For Zn3Cd3Se2S4 (P3m1), the band gap depends on the share of Zn replaced by Mg. The aim is to find the setting that gives 1.68 eV within a tolerance of 0.03 eV, and PBE calculations in the unnamed code are used for this. Calculations can be carried out at the following settings only: 0, 33.3, 66.7 and 100 %.

The search is begun at 66.7 %, where 1.48 eV is found. A value below the target is obtained, and a second point is needed to see the trend. At 33.3 %, the result is 1.27 eV. The linear estimate from the last two runs is about 99 %. Since 100 % is the nearest available setting, it is chosen, and it gives 1.67 eV. The required value, 1.68 eV, is reproduced within the tolerance, and the search is concluded.